We search for the biaxial strain in the (010) plane that brings the minimum direct gap of TiO2 (Pnma) to 3.49 eV, within 0.01 eV, using PBEsol+U calculations in SIESTA 5.4.2. All structures had been relaxed with PBE before these calculations. Calculations are available only at -1, 0, +1 and +2 %.

A first run at 0 % gives 3.53 eV. The result exceeds the target, but one run cannot show the direction. A second run, at +2 %, yields 3.45 eV. A linear estimate from the last two runs gives about +1.0 %. The closest setting available is +1 %, which yields 3.49 eV. With the target of 3.49 eV met within tolerance, no further run is needed. The search took three runs.